**Locating the target minimum direct gap in a screen of crystals that contain boron**

This report tracks a search among 13 crystals that contain boron for a minimum direct gap of 4.20 eV within 0.20 eV, using PBEsol in the unnamed plane-wave code, one candidate per run.

For each candidate, the formation energy from earlier calculations is listed below.

\begin{tabular}{lrr}
\hline
candidate & structure & formation energy (eV/atom) \\
\hline
BaAlBO3F2 & P-62c & -3.221 \\
ScAlBN3 & P3m1 & -1.009 \\
Ga2BP3 & Cmc2\_1 & -0.334 \\
Al2GaB2As5 & Imm2 & -0.084 \\
YAlBN3 & P3m1 & -0.758 \\
AlGaBN3 & P3m1 & -0.804 \\
AgBSe2 & I-42d & -0.062 \\
Ga5BP6 & Cm & -0.342 \\
YAl2BO6 & R32 & -2.716 \\
Al3BAsP3 & Pmm2 & -0.301 \\
Cu2B2Te3S & C2 & 0.044 \\
AlInBAs3 & Cm & -0.073 \\
YSc4BN6 & P3m1 & -1.352 \\
\hline
\end{tabular}

The choice is guided by earlier results for crystals that contain boron: there, a higher formation energy mostly means a smaller minimum direct gap.

We start with BaAlBO3F2. Its minimum direct gap comes out as 6.44 eV. This is too high, so next is a crystal with a higher formation energy: YSc4BN6, with −1.352 eV/atom. It gives 1.74 eV. A straight line through the last two results puts the target at a formation energy of about −2.330 eV/atom. Of the remaining candidates, YAl2BO6 comes nearest (−2.716 eV/atom) and gives 3.60 eV. With all three runs done, the search has not reached its target of 4.20 eV. The formation energy sought should fall between −3.221 eV/atom and −2.716 eV/atom, as the results and the search rule indicate, but the untried candidates all lie outside that range. The closest value, 3.60 eV, belongs to YAl2BO6.